# Search among crystals of space group R-3m for a target longitudinal speed of sound

Among 13 crystals of space group R-3m, one with a longitudinal speed of sound of 9.153 km/s, within 0.100 km/s, was sought. Each candidate was calculated in turn with PET-OMAD-S+D3(BJ) in UPET 0.3.1. The mean atomic mass of every candidate was already known and is listed below.

| candidate | mean atomic mass (u) |
|---|---|
| LaOF | 58 |
| Hf3Ge3N8 | 62 |
| GaInN2 | 53 |
| SiGe5N8 | 36 |
| Si3Ge3N8 | 30 |
| YScGa2N4 | 41 |
| YScAl2N4 | 30 |
| Y2Al3In3N8 | 45 |
| Y2Al5InN8 | 34 |
| GaAlN2 | 31 |
| Y2ScGaN4 | 44 |
| ZnSiN2 | 30 |
| Sc6AlN7 | 28 |

In earlier results for crystals of space group R-3m, those with a higher mean atomic mass mostly had a lower longitudinal speed of sound, and this trend guided the search.

The first calculation, for GaInN2, gave a longitudinal speed of sound of 6.483 km/s.

The value fell short of the target, so the search moved to a lower mean atomic mass, taking Si3Ge3N8 (30 u). It gave 9.978 km/s.

The value exceeded the target, so the search moved to a higher mean atomic mass, taking SiGe5N8 (36 u). It gave 9.025 km/s.

A linear estimate from the last two results placed the target near a mean atomic mass of 35 u. The closest remaining candidate was Y2Al5InN8, at 34 u, which gave 8.546 km/s.

The result for Y2Al5InN8 moved away from the target, against the rule of thumb, so the mean atomic mass was not all that mattered. The search continued. To raise the value, a lower mean atomic mass was needed. GaAlN2, with a mean atomic mass of 31 u, came next and gave 9.123 km/s.

With this, the crystal matching 9.153 km/s had been found, after five runs.